### Volume per atom of InAg2 (Cm) as a function of biaxial strain in the (001) plane

The aim is the biaxial strain in the (001) plane at which InAg2 (Cm) has a volume per atom of 19.036 Å³, within 0.040 Å³. Runs with r2SCAN in VASP are used to find it. Runs are available only at -2.4, -1.2, 0, +1.2 and +2.4 %.

The run at −2.4 % comes first and gives 18.697 Å³. So far the value was too low. The next setting, −1.2 %, lies on the side indicated by the fact that stretching a crystal usually gives it more volume. Its result was 18.861 Å³. A linear estimate from the last two results puts the target near +0.1 %. The closest setting is 0 %, which gives 19.043 Å³. This is within the tolerance. The search ends after three runs.